**Finding the strain along [001] under uniaxial stress that gives Cu2ZnSnS4 (I-42m) a chosen volume per atom**

This section looks for the strain along [001] under uniaxial stress at which Cu2ZnSnS4 (I-42m) has a volume per atom of 19.562 Å³. A deviation of 0.006 Å³ is allowed. The calculations use MACE-MPA-0+D3(BJ) in MACE. Runs are possible only at the following settings: -1.6, -0.8, 0, +0.8 and +1.6 %.

A first run is made at 0 %. It gives 19.591 Å³.

So far the result is too high. Since stretching a crystal usually gives it more volume, the next setting should be -1.6 %. The run with -1.6 % gives 19.530 Å³.

The last two runs define a straight line. This line reaches the target at roughly -0.76 %. The run at the nearest setting, -0.8 %, gives 19.561 Å³.

This is within the tolerance. The search is complete.